## The minimum optical phonon frequency of crystals of space group Pmn2_1: finding a match to a target

Which of 13 crystals of space group Pmn2_1 has a minimum optical phonon frequency of 62.2 cm⁻¹, within 3.0 cm⁻¹? The minimum optical phonon frequency is calculated with SevenNet-l3i5 in SevenNet, one candidate at a time.

The table lists the volume per atom of each candidate from earlier calculations.

```
candidate   volume per atom (Å³)
GaAlN2                     11.17
LaAlNiSb                   22.45
ZnNiB                      10.90
InNi2Bi                    17.73
InAlSb2                    33.11
TiCo2NiSi2                 11.99
InCuAgSn                   21.02
NiPdSi2                    13.66
NiRuSiGe                   13.75
ZrNiSi2                    14.62
ZnCu2SiS4                  18.34
HfNiSi2                    14.39
NiAg2Sn                    17.13
```

In earlier results for crystals of space group Pmn2_1, volume per atom and minimum optical phonon frequency mostly move in opposite directions, a larger volume per atom coming with lower values of minimum optical phonon frequency. The next candidate is chosen accordingly.

The search starts with ZrNiSi2: 92.1 cm⁻¹. This is more than the target, which points toward a larger volume per atom. InCuAgSn, with 21.02 Å³, gives 42.7 cm⁻¹. By a straight line through the last two points, the target lies at a volume per atom near 18.49 Å³. The closest candidate left, ZnCu2SiS4 at 18.34 Å³, yields 60.6 cm⁻¹. Being close enough to 62.2 cm⁻¹, this crystal ends the search.